Here we search for a surface energy of 0.95 J/m², within 0.03 J/m², among 13 films that contain strontium. Candidates are calculated one at a time with PBE in VASP 6.6.1. From earlier calculations we already know the mean nearest-neighbour distance of every candidate. Here they are:

```
candidate       crystal structure    film  mean nearest-neighbour distance (Å)
Sr4Bi2O(100)               I4/mmm  12.6 Å                                 2.89
SrCo2As2(101)              I4/mmm   3.7 Å                                 2.45
Sr2TiSnO6(100)               I4/m  11.3 Å                                 2.06
BaSrCuO3(100)                C2/m   6.5 Å                                 2.19
SrAuSi3(100)                 I4mm   6.7 Å                                 2.65
Na5SrCaP3(100)              I-4m2   9.9 Å                                 2.91
SrIn2Pt(001)                 Cmcm   8.0 Å                                 2.86
Sr2Si(010)                   Pnma  10.3 Å                                 3.12
Sr2PdO3(100)                 Immm   5.4 Å                                 2.13
SrPb(010)                    Cmcm  12.4 Å                                 3.35
Sr2CuO4(001)               I4/mmm   6.2 Å                                 2.14
Sr2HfTiO6(100)               I4/m  11.3 Å                                 2.06
Sr2ZnWO6(010)              P2_1/c  11.4 Å                                 2.02
```

Earlier results for films that contain strontium show that those with a larger mean nearest-neighbour distance mostly have a lower surface energy. We use this to guide the choice.

We start with SrIn2Pt(001). Its surface energy is 0.81 J/m². We need a higher result, which points to a smaller mean nearest-neighbour distance. SrAuSi3(100), with 2.65 Å, gives 0.73 J/m². The result for SrAuSi3(100) moved away from the target, against the rule of thumb. So the mean nearest-neighbour distance is not all that counts. We continue the search. We need a higher result, which points to a smaller mean nearest-neighbour distance. SrCo2As2(101), with 2.45 Å, gives 0.97 J/m². This is within the tolerance, so this crystal is the one we were looking for.